# A target elastic constant C13 among crystals that contain thallium

Target: an elastic constant C13 of 77 GPa, within 2 GPa, among 11 crystals that contain thallium. Candidates are computed one by one using SevenNet-0 in SevenNet.

From earlier calculations, the candidates have the following volumes per atom:

| candidate | structure | volume per atom (Å³) |
|---|---|---|
| Tl2O3 | R-3c | 15.07 |
| TlBiTe2 | R-3m | 36.35 |
| YTlAgAuO4 | P-6m2 | 17.14 |
| Al2Tl2SO3 | R-3m | 20.01 |
| TlAgO2 | R-3m | 17.10 |
| Tl2BrF | P4/mmm | 31.55 |
| LiTlF4 | R-3m | 12.76 |
| In3TlSb4 | P3m1 | 37.20 |
| KTlSnF6 | P3m1 | 17.46 |
| YTlO3 | R32 | 15.04 |
| Li6Tl5Cd | P3m1 | 21.40 |

The choice is guided by earlier results for crystals that contain thallium: where the volume per atom is larger, the elastic constant C13 is mostly lower.

The search begins with Al2Tl2SO3, at 31 GPa.

Too low. Next is YTlO3, with the smaller volume per atom of 15.04 Å³, giving 86 GPa.

The last two results, joined by a straight line, suggest a volume per atom of roughly 15.85 Å³. The remaining candidate nearest to it, Tl2O3 at 15.07 Å³, yields 77 GPa.

The result is within tolerance, so this is the crystal sought, and the search ends after three runs.